**Matching a target bulk modulus among crystals of space group P1**

The search looked for a bulk modulus of 130 GPa, within 6 GPa, among 13 crystals of space group P1. Each candidate was calculated in turn in UPET 0.3.1 at the PET-OMat-S+D3(BJ) level.

The following table lists the volume per atom of every candidate, as obtained in earlier calculations.

```
candidate       volume per atom (Å³)
Hf3Si6Ge3N16                    12.3
Rb2Au2ICl5                      31.1
TaNbSb2                         20.8
TaNbBr5Cl3                      27.6
In7Sb3As3P                      30.7
Ga4Te5Se                        29.9
Si2GeSn3C4                      15.2
Cd4AsPCl2                       28.3
ZnCd4HgSe5S                     27.2
ScAlGa2In2N6                    13.0
Ga5Sb3AsP                       25.6
GaIn3S6                         24.8
Ga12BiSb2As3P6                  23.1
```

The choice of candidates followed earlier results for crystals of space group P1, in which a larger volume per atom mostly came with a lower bulk modulus.

The calculation for In7Sb3As3P, the starting candidate, gave 49 GPa. Since the value fell short of the target, the next candidate was Ga12BiSb2As3P6, with a smaller volume per atom of 23.1 Å³. Its result was 65 GPa. The value lay below the target, so Si2GeSn3C4, with a smaller volume per atom (15.2 Å³), followed. It gave 130 GPa. As this crystal met the target of 130 GPa, it was taken as the result of the search.